Among 14 crystals that contain nitrogen we look for a crystal whose density is 3.124 g/cm³ to within 0.400 g/cm³. Each candidate is calculated separately with PET-MAD-S 1.6, using UPET 0.3.1. The mean atomic mass of each candidate is already known and listed below.

| candidate | structure | mean atomic mass (u) |
|---|---|---|
| Y2GaInN4 | P4/mmm | 52.30 |
| YSc2N3 | I4/mmm | 36.81 |
| ZrHf4N5 | Immm | 87.52 |
| Cu4SnN4 | P-43m | 47.66 |
| SiCN2 | Pmn2_1 | 17.03 |
| Hf3CN2 | C2/m | 95.92 |
| CaMg2N2 | P-3m1 | 23.34 |
| In3Au3P2N2 | P4mm | 102.53 |
| Al2GaInN4 | P222_1 | 36.82 |
| Zr2Nb3C2N3 | I4mm | 52.72 |
| Zr3In2Pb3N2 | P-4m2 | 115.29 |
| MoN | I4/mmm | 54.98 |
| AlIn2N3 | Imm2 | 49.77 |
| ZnGe2SnN4 | Cm | 48.17 |

Among crystals that contain nitrogen, earlier results show a common trend: the higher the mean atomic mass, the higher the density, in most cases. This trend directs the search.

For In3Au3P2N2, chosen first, the result is 8.812 g/cm³.

A candidate with a lower mean atomic mass should bring the value down. The next one is Cu4SnN4, whose mean atomic mass is 47.66 u, and it gives 6.763 g/cm³.

The result is above the target. The next candidate should have a lower mean atomic mass, and CaMg2N2 (mean atomic mass 23.34 u) gives 2.949 g/cm³.

Since this value is within the tolerance of the target, the crystal is the one sought, found after three runs.